Our goal is an ionisation energy of 5.195 eV, within 0.050 eV, among 12 films that contain tin. We run HSE06 in VASP 6.6.1 on one candidate at a time. Before running these calculations, we relaxed all structures with PBEsol.

The table below lists the band gap of each candidate, taken from earlier calculations.

```
candidate         crystal structure                     film  band gap (eV)
Si4GeSn(010)                     Cm          6.0 Å, H-capped           2.20
GeSnTeSe(11-20)                 R3m                    8.3 Å           0.99
KSn2AsBr2(11-20)              P-6m2                    6.3 Å           0.57
BeSnSb2(110)                      –  11 Å, Sb at the surface           0.31
GeSn4Te2S3(010)                 R3m                    8.3 Å           1.23
SnPbSeS(11-20)                  R3m                   10.5 Å           0.76
ZnCdSnO4(010)                     –  10 Å, Zn at the surface           2.54
GeSn4Te5(11-20)                R-3m                    8.8 Å           0.72
Ba2Sn(010)                     Pnma                   11.1 Å           0.48
SnPbTeS(11-20)                  R3m                    8.6 Å           1.30
SnC(11-20)                 wurtzite          5.3 Å, H-capped           3.92
SnPb2TeSe2(010)                Immm                   13.1 Å           0.73
```

Within films that contain tin, earlier results link the two properties. Crystals with a larger band gap mostly have a higher ionisation energy, and we pick the next candidate with this in mind.

1. For GeSnTeSe(11-20), the first crystal we try, the result is 4.863 eV.
2. To bring the result up, we choose SnPbTeS(11-20), whose band gap of 1.30 eV is larger. Its result is 4.767 eV.
3. The result for SnPbTeS(11-20) breaks the rule of thumb, a reminder that the band gap is not the only factor. The search continues. To bring the result up, we choose Si4GeSn(010), whose band gap of 2.20 eV is larger. Its result is 5.230 eV.

This is the crystal we were looking for, so the search stops here.